This search covers 10 crystals that contain aluminium. The goal is a minimum direct gap of 2.77 eV, within 0.08 eV. Each candidate is calculated in turn with HSE06@PBE in GPAW. The structures used here come from an earlier relaxation with PBEsol. Below is the mean atomic mass of each candidate, known before the search.

| candidate | mean atomic mass (u) |
|---|---|
| InAlN2 (P-4m2) | 42 |
| Al3GaSb4 (P-4m2) | 80 |
| TaAlO4 (C2/c) | 45 |
| AlGa2AsP2 (I-4m2) | 51 |
| YAlB2N4 (P3m1) | 24 |
| AlN (WC type) | 20 |
| Al3AsP2 (I-4m2) | 36 |
| AlGa4InN6 (P3m1) | 42 |
| GaAlN2 (P4/mmm) | 31 |
| AlB5Sb6 (Cm) | 68 |

Earlier results for crystals that contain aluminium show a trend. Those with a higher mean atomic mass mostly have a smaller minimum direct gap. This trend guides the choice of candidates. Candidate one is YAlB2N4. Its calculated minimum direct gap is 2.51 eV. The value falls short of the target. The search moves to a lower mean atomic mass. AlN has 20 u and gives 2.82 eV. This crystal reaches 2.77 eV within the tolerance. The search stops here.